Mean nearest-neighbour distance across crystals of space group Pmm2 that contain ruthenium: search for a target value

This search goes through 10 crystals of space group Pmm2 that contain ruthenium, calculating the mean nearest-neighbour distance of each in turn with MACE-MPA-0 in MACE 0.3.16, until one reaches 2.600 Å within 0.030 Å.

The table below lists the mean atomic mass of each candidate, which is already known.

```
candidate   mean atomic mass (u)
RhRu3                        102
Ni3Ru3P4                      60
TiTaCo5Ru                     78
Al4Ni2IrRu                    65
Ca2TiRuO6                     33
TiCo2RuSi8                    41
Nb2RuWC4                      65
IrRu3                        124
Ba2TiRuO6                     52
RuOsB4                        56
```

For crystals of space group Pmm2 that contain ruthenium, a higher mean atomic mass has mostly gone with a larger mean nearest-neighbour distance in earlier results. The choice is guided by that.

A first calculation, for TiCo2RuSi8, returns 2.325 Å.

Below target, so the search moves to a higher mean atomic mass: Al4Ni2IrRu at 65 u gives 2.520 Å.

Linear estimate: a mean atomic mass near 75 u. The closest remaining candidate is TiTaCo5Ru at 78 u, which yields 2.562 Å.

Too low. Turning to a higher mean atomic mass, the next candidate is RhRu3 (102 u), which gives 2.667 Å.

Search closed without a match. Based on the results so far and the rule guiding the search, the wanted crystal should have a mean atomic mass between 78 u and 102 u, but no untried candidate falls in that range. The closest result was that of TiTaCo5Ru, at 2.562 Å.